This section describes a search among 8 crystals with the rock-salt structure for a band gap of 6.8 eV, within a tolerance of 0.2 eV. Each candidate was calculated in turn with B3PW91 as implemented in PySCF. The crystal structures used here had been relaxed beforehand with r2SCAN.

The mean atomic mass of every candidate is known in advance and is listed below.

```json
[
  {"candidate": "PbSe", "mean atomic mass (u)": 143.1},
  {"candidate": "KI", "mean atomic mass (u)": 83.0},
  {"candidate": "KBr", "mean atomic mass (u)": 59.5},
  {"candidate": "KCl", "mean atomic mass (u)": 37.3},
  {"candidate": "BaTe", "mean atomic mass (u)": 132.5},
  {"candidate": "SnTe", "mean atomic mass (u)": 123.2},
  {"candidate": "BaSe", "mean atomic mass (u)": 108.2},
  {"candidate": "BaS", "mean atomic mass (u)": 84.7}
]
```

Among crystals with the rock-salt structure, a higher mean atomic mass mostly goes with a smaller band gap, according to earlier results. This guides which candidate to try next.

The search begins with KBr. Its band gap is 5.9 eV. The result falls short of the target, which points to a crystal with a lower mean atomic mass. For KCl, with 37.3 u, the value is 6.9 eV. This crystal satisfies the target of 6.8 eV, which ends the search.